## A step-by-step search among crystals that contain aluminium for a target shear modulus

We have 12 crystals that contain aluminium. We want one with a shear modulus of 76.1 GPa, give or take 6.0 GPa. Each candidate is calculated separately with PET-MAD-S 1.6 in UPET 0.3.1.

For each candidate, the volume per atom has been calculated before. These values are collected below.

```
candidate   structure  volume per atom (Å³)
AlIn2AsN2        Imm2                 17.26
Al2PN           P-4m2                 14.75
Y3Sc2AlN6          Cm                 12.62
Ta5AlC6          Pmmm                 10.87
ScAl3N4         Pm-3m                  9.14
AlGaIn2N4        P3m1                 13.17
Al2GaSb3        I-4m2                 29.34
AlF3        ReO3 type                 11.65
AlGaIn2Sb4      I-42m                 32.03
Y2Al5N7          R-3m                 10.02
Al3Sb2As         Imm2                 27.20
AlGa3Sb3P        Pmm2                 26.64
```

For crystals that contain aluminium, a larger volume per atom mostly goes with a lower shear modulus. Earlier results show this. It helps us pick the next candidate.

The first candidate is Al2GaSb3. Its shear modulus comes out as 26.7 GPa.

This falls short of the target. Next we look for a smaller volume per atom. We take AlGa3Sb3P, whose volume per atom is 26.64 Å³. It yields 34.4 GPa.

By a straight line through the last two points, the target lies near 12.02 Å³ in volume per atom. AlF3 (11.65 Å³) is nearest and gives 76.8 GPa.

This crystal fits. The search is over.